**Screening of films that contain sulfur for a target electron affinity**

It was to be determined which of 16 films that contain sulfur has an electron affinity of 3.778 eV within 0.080 eV. Candidates were calculated one after the other using CP2K 2026.2 at the LDA level. Prior to these calculations, the structures were relaxed with PBEsol. The candidates are listed below together with their band gap, taken from earlier calculations.

| candidate | crystal structure | film | band gap (eV) |
|---|---|---|---|
| Al2CS(11-20) | R3m | 3.4 Å | 1.89 |
| Pb5Te2Se2S(010) | R3m | 8.8 Å | 0.93 |
| Zn2TeS(11-20) | P3m1 | 4.0 Å | 3.01 |
| MgCdSeS(11-20) | R3m | 8.3 Å | 2.02 |
| Zn3Hg2TeS4(11-20) | – | 8 Å, Te at the surface | 1.52 |
| ZrSO(001) | P2_13 | 8.5 Å | 1.91 |
| MnCdSeS(11-20) | R3m | 3.8 Å | 0.42 |
| Zn2SeS(11-20) | R3m | 7.8 Å | 2.12 |
| HgGeS(11-20) | – | 9 Å, Ge at the surface | 0.44 |
| Sc2SeSO(11-20) | P6_3mc | 3.6 Å | 1.83 |
| Na3PS4(001) | I-43m | 17.3 Å | 2.13 |
| Cs2S3(100) | Cmc2_1 | 7.6 Å | 1.55 |
| GaCuSeS(010) | Cc | 15.4 Å | 0.82 |
| In2CS(11-20) | R3m | 3.8 Å | 1.00 |
| InTlS2(11-20) | R-3m | 7.7 Å | 0.83 |
| In2S3(0001) | R-3c | 8.8 Å | 1.63 |

The selection is guided by earlier results for films that contain sulfur, in which a larger band gap mostly went with a smaller electron affinity.

InTlS2(11-20) was calculated first, yielding an electron affinity of 4.829 eV. A result above the target was obtained, so Sc2SeSO(11-20) was selected, having a larger band gap of 1.83 eV. The calculation gave 4.221 eV. Since the last result was too high, a candidate with a larger band gap was taken. For Na3PS4(001) (2.13 eV), 3.656 eV was obtained. Drawing a straight line through the previous two results pointed to a band gap of about 2.07 eV. Among those left, MgCdSeS(11-20) (2.02 eV) was closest. Its result was 4.162 eV. The value exceeds the target. Accordingly, Zn2SeS(11-20), whose band gap is larger at 2.12 eV, was calculated next and yielded 3.772 eV. The target of 3.778 eV is thus met within the tolerance, and the search is concluded after five runs.